Target work function among films with (111) faces

Target: a work function of 4.3 eV ± 0.1 eV, sought among 12 films with (111) faces. Each candidate is a separate PBE calculation in the unnamed plane-wave code.

Earlier calculations give the following values of mean nearest-neighbour distance for the candidates:

| candidate | crystal structure | film | mean nearest-neighbour distance (Å) |
|---|---|---|---|
| Ta(111) | bcc | 10.5 Å | 2.7475 |
| Cu3Pt(111) | Cu3Au type | 6.5 Å | 2.5997 |
| Ti3Au(111) | Cu3Au type | 11.6 Å | 2.8520 |
| Ga2Fe3Pt3(111) | – | 8 Å, Pt at the surface | 2.5588 |
| InAg3(111) | Cu3Au type | 12.2 Å | 2.9733 |
| Ni3Pt(111) | Cu3Au type | 8.4 Å | 2.5424 |
| Fe3Ge(111) | Cu3Au type | 8.4 Å | 2.5196 |
| La3In(111) | Cu3Au type | 8.8 Å | 3.4430 |
| LaPd3(111) | Cu3Au type | 4.9 Å | 2.8531 |
| Ni6PtGe(111) | – | 8 Å, Ge at the surface | 2.5281 |
| Ta9Nb2(111) | – | 10 Å, Nb at the surface | 2.7462 |
| TaIr3(111) | Cu3Au type | 6.8 Å | 2.7058 |

For films with (111) faces, earlier results link a larger mean nearest-neighbour distance to a smaller work function in most cases, so candidates were chosen with this in mind. Starting with TaIr3(111), the calculated work function is 5.2 eV. As the result exceeds the target, the next candidate has a larger mean nearest-neighbour distance. InAg3(111) (2.9733 Å) yields 4.3 eV. This crystal meets the target within the tolerance, and the search finished after two runs.